The task: find the strain along [1-100] under uniaxial stress at which ZrSnSe2S2 (P3m1) has a transverse strain of 0.334 %, within 0.050 %. We calculate with LDA in CP2K. Runs are available at -2, -1, +1 and +2 % and at no other setting, so the answer must be one of these.

At +2 %, our first run yields -0.477 %. The value so far is too low. Since a crystal that is stretched in one direction usually shrinks across it, we move to +1 %, which gives -0.241 %. The last two runs, joined by a straight line, put the target at about -1.4 %. We take -1 % as the nearest setting and find 0.244 %. The value approaches the target but does not reach it. At -2 %, further along, we get 0.489 %. We find no setting within the tolerance. The results for -2 % and -1 % enclose the target, 0.334 %, and -1 % lies closest at 0.244 %. Drawing a straight line between the two, we estimate the target at about -1.4 %.